## Thickness of a film with (100) faces needed to reach a target mean nearest-neighbour distance in Ta4NbC5 (C2/m)

We look for the thickness of a film with (100) faces at which the mean nearest-neighbour distance of Ta4NbC5 (C2/m) equals 2.1028 Å, allowing a tolerance of 0.0040 Å. The answer comes from calculations with PET-OMAD-S in UPET. The data set covers the settings 4.6, 9.1, 13.7 and 18.3 Å and no others.

The search starts at 13.7 Å, and the value there is 2.1311 Å. Too high so far. A second point is needed to see the direction, and the run at 9.1 Å gives 2.1014 Å. The value is within the tolerance, which completes the search after two runs.